The question is which of these 12 crystals of three elements has a maximum zone-centre phonon frequency without LO shift of 318.61 cm⁻¹, within 20.00 cm⁻¹. The maximum zone-centre phonon frequency without LO shift is calculated with PBEsol in the unnamed plane-wave code, one candidate at a time.

The table lists the mean nearest-neighbour distance for each candidate, as obtained in earlier calculations.

| candidate | mean nearest-neighbour distance (Å) |
|---|---|
| Hf3TiO8 (P-43m) | 1.99 |
| ZrVC2 (P4/mmm) | 2.19 |
| Co2NF (C2/m) | 1.98 |
| Nb4V2C3 (P-3m1) | 2.11 |
| HfSnS4 (Imma) | 2.54 |
| Ta2Al5Rh (P4/mmm) | 2.72 |
| CdSn5Se6 (C2/m) | 2.89 |
| ZnBeS2 (I-42d) | 2.16 |
| SnTeO4 (Pnma) | 1.90 |
| Ti3Nb3Bi2 (R32) | 2.71 |
| Mg2SnO4 (Imma) | 2.02 |
| NbGaO4 (P2/c) | 1.92 |

In earlier results for crystals of three elements, the mean nearest-neighbour distance and the maximum zone-centre phonon frequency without LO shift mostly move in opposite directions. A larger mean nearest-neighbour distance therefore points to a lower maximum zone-centre phonon frequency without LO shift, and that guides the choice. I started with Ti3Nb3Bi2 and got a maximum zone-centre phonon frequency without LO shift of 240.08 cm⁻¹. The result is below the target, so I moved to a crystal with a smaller mean nearest-neighbour distance, namely HfSnS4 at 2.54 Å. It gives 326.90 cm⁻¹. That result is within the tolerance of the target, so this is the crystal the search was after.